# Matching a wanted ionisation energy across films that contain sulfur

The question here is which of 14 films that contain sulfur has an ionisation energy of 4.993 eV, within 0.070 eV. The ionisation energy is calculated for one candidate at a time with LDA in VASP 6.6.1. Each candidate's band gap has been calculated before, and the table below summarizes these results.

| candidate | crystal structure | film | band gap (eV) |
|---|---|---|---|
| Zr2SN2(11-20) | P6_3/mmc | 7.1 Å | 1.60 |
| La2S3(010) | Pnma | 6.1 Å | 1.71 |
| CdHgSeS(11-20) | R3m | 4.2 Å | 1.45 |
| SrS(001) | – | 9 Å, Sr at the surface | 2.24 |
| Zn4SeS3(11-20) | P3m1 | 9.5 Å | 2.33 |
| Li2Bi2Se3S(100) | Imm2 | 14.0 Å | 0.68 |
| MgS(10-10) | P6_3mc | 3.4 Å | 3.43 |
| NaLuS2(11-20) | R-3m | 3.8 Å | 2.98 |
| CdHgTeS(11-20) | P3m1 | 4.3 Å | 1.79 |
| Na2SO4(010) | Fddd | 9.5 Å | 4.72 |
| Mg4Se3S(11-20) | R3m | 8.2 Å | 2.82 |
| Pb5SeS4(100) | I4/mmm | 4.2 Å | 1.56 |
| BaS(110) | rock salt | 4.4 Å | 2.44 |
| Zn2SeS(11-20) | P3m1 | 5.8 Å | 2.40 |

Since, among films that contain sulfur, the ionisation energy has mostly been higher where the band gap is larger, the workflow takes this into account when choosing the next candidate.

1. Beginning with NaLuS2(11-20), the workflow obtains an ionisation energy of 5.966 eV.
2. With the last result too high, La2S3(010) is chosen next for its smaller band gap of 1.71 eV. Its calculation gives 5.188 eV.
3. A straight line through the last two results puts the target at a band gap of about 1.39 eV. Of the remaining candidates, CdHgSeS(11-20) comes closest with 1.45 eV, and it gives 5.736 eV.
4. Contrary to the rule of thumb, CdHgSeS(11-20) lands further from the target, so the band gap cannot be the only factor. The search goes on. Since the result lies above the target, a crystal with a smaller band gap is taken next: Li2Bi2Se3S(100), at 0.68 eV, which gives 5.054 eV.

Since the result lies within the tolerance around the target of 4.993 eV, this crystal is the one sought, and the search is complete.